### Locating a chosen minimum direct gap within crystals of two elements

I looked for a crystal among 13 crystals of two elements with a minimum direct gap of 5.757 eV, within 0.200 eV, calculating the minimum direct gap for one candidate at a time with PBE0 in the unnamed code. I took the geometries from a prior relaxation with PBEsol.

The following table lists the mean atomic mass of each candidate, which was known before the search.

| candidate | structure | mean atomic mass (u) |
|---|---|---|
| MoO3 | P2_1/c | 36 |
| ZnS | zinc blende | 49 |
| SnO2 | rutile | 50 |
| MgO | wurtzite | 20 |
| WO3 | P4/ncc | 58 |
| Cu2O | Pn-3m | 48 |
| WSe3 | P4/ncc | 105 |
| ZnS | NiAs type | 49 |
| Sc2O3 | Ia-3 | 28 |
| La2O3 | Ia-3 | 65 |
| Cu2Se | Pn-3m | 69 |
| ZnS | R3m | 49 |
| InAs | zinc blende | 95 |

Earlier results for crystals of two elements show that those with a higher mean atomic mass mostly have a smaller minimum direct gap. I used this to guide the choice of the next candidate.

The first candidate is Cu2O, whose minimum direct gap comes out as 2.830 eV.

Since the result falls short of the target, the next candidate has a lower mean atomic mass. I took MgO (20 u) and obtained 5.816 eV.

That is within the tolerance of the target, and I stopped the search at this crystal.